Here the aim was a maximum zone-centre phonon frequency without LO shift of 526.22 cm⁻¹, within 10.00 cm⁻¹, among 11 crystals of four elements. Each candidate was calculated in turn at the PET-OMat-S level in UPET. Values of the mean nearest-neighbour distance from earlier calculations are available for all candidates and are collected in the table below.

| candidate | mean nearest-neighbour distance (Å) |
|---|---|
| PdPtSiGe (P4mm) | 2.49 |
| NiPtRuSi6 (Imm2) | 2.39 |
| Ti2Ta2Al5Ni (P4mm) | 2.73 |
| MgSnBiP (I2_12_12_1) | 2.66 |
| Zn3Hg3SeS5 (P3m1) | 2.43 |
| TaVCN (P4/mmm) | 2.13 |
| TiTaSi2Ge2 (C2) | 2.60 |
| Rb4CuAsBr3 (P-6m2) | 3.19 |
| CrW2MoN4 (P3m1) | 2.14 |
| MnAlCoSn (F-43m) | 2.70 |
| Zr3HfNb2N6 (P3m1) | 2.26 |

In earlier results for crystals of four elements, those with a larger mean nearest-neighbour distance were mostly found to have a lower maximum zone-centre phonon frequency without LO shift, and the candidates were selected accordingly.

We began with MgSnBiP, whose maximum zone-centre phonon frequency without LO shift comes out as 322.99 cm⁻¹.

The result falls short of the target. Moving to a smaller mean nearest-neighbour distance, we calculated CrW2MoN4 (2.14 Å) and obtained 610.36 cm⁻¹.

Following the linear estimate of about 2.29 Å for the mean nearest-neighbour distance, the next candidate was Zr3HfNb2N6 (2.26 Å), which yields 523.32 cm⁻¹.

With this result within the tolerance, the crystal meets the target of 526.22 cm⁻¹, and no further candidates were examined.